For In4TeSeS2 (P3m1), the aim is a density of 5.14 g/cm³ within 0.01 g/cm³. The biaxial strain in the (0001) plane is varied, and each setting is calculated with PBE+D3(BJ) in VASP. The calculations are restricted to the following settings: 0, +0.5, +1 and +1.5 %.

The initial setting is 0 %, and it gives 5.17 g/cm³. With the value too high, the choice of the next setting follows from the fact that stretching a crystal usually lowers its density. Accordingly, +0.5 % is tried next, and it yields 5.14 g/cm³. After two runs, the setting +0.5 % gives 5.14 g/cm³ and satisfies the target.